# The transverse strain of FeNi2Pt (R-3m) as a function of strain along [0001] under uniaxial stress

At what strain along [0001] under uniaxial stress does the transverse strain of FeNi2Pt (R-3m) reach 0.134 % within 0.030 %? Runs with EAM in LAMMPS settle this. Calculations are available only at -1, -0.5, +0.5 and +1 %, so the answer must be chosen from these settings.

A first calculation at +0.5 % yields -0.135 %.

Because a crystal that is stretched in one direction usually shrinks across it, a value that is too low calls for a move to -1 %. That setting gives 0.273 %.

A linear estimate places the target at about -0.49 %. At -0.5 %, the nearest available setting, the result is 0.134 %.

This agrees with the target of 0.134 % within the tolerance, so the search ends after three runs.